**Search among crystals that contain chlorine for a target volume per atom**

To find which of 11 crystals that contain chlorine has a volume per atom of 24.92 Å³ within 0.60 Å³, I calculated the candidates one by one with PBEsol in GPAW 26.7.0.

The mean atomic mass of each candidate is already known and is listed in the following table.

```json
[
  {"candidate": "Cs2NaGaCl6", "structure": "R-3m", "mean atomic mass (u)": 57},
  {"candidate": "LuYCl6", "structure": "Fm-3m", "mean atomic mass (u)": 60},
  {"candidate": "Rb2MoCl6", "structure": "Fm-3m", "mean atomic mass (u)": 53},
  {"candidate": "Rb4TiPtCl12", "structure": "P-3m1", "mean atomic mass (u)": 56},
  {"candidate": "Rb2KAsCl3F3", "structure": "Fmm2", "mean atomic mass (u)": 45},
  {"candidate": "Cd2PCl", "structure": "R3m", "mean atomic mass (u)": 73},
  {"candidate": "CsCl", "structure": "rock salt", "mean atomic mass (u)": 84},
  {"candidate": "Li2ZnCl4", "structure": "spinel", "mean atomic mass (u)": 32},
  {"candidate": "Zn4Cd2Hg2P4Br3Cl", "structure": "Fmm2", "mean atomic mass (u)": 80},
  {"candidate": "NaCuCl2", "structure": "Amm2", "mean atomic mass (u)": 39},
  {"candidate": "CrCl2", "structure": "Pnn2", "mean atomic mass (u)": 41}
]
```

I picked the next candidate using a trend seen in earlier results for crystals that contain chlorine, where those with a higher mean atomic mass mostly also have a larger volume per atom.

The first candidate is Cs2NaGaCl6, whose volume per atom comes out as 27.72 Å³. To bring the result down, I turned to Rb2MoCl6, which has a lower mean atomic mass of 53 u. Its result is 26.76 Å³. Linearly, the last two results suggest a mean atomic mass of roughly 45 u. The nearest remaining candidate, Rb2KAsCl3F3 (45 u), gives 24.79 Å³. This crystal is therefore the one I was looking for.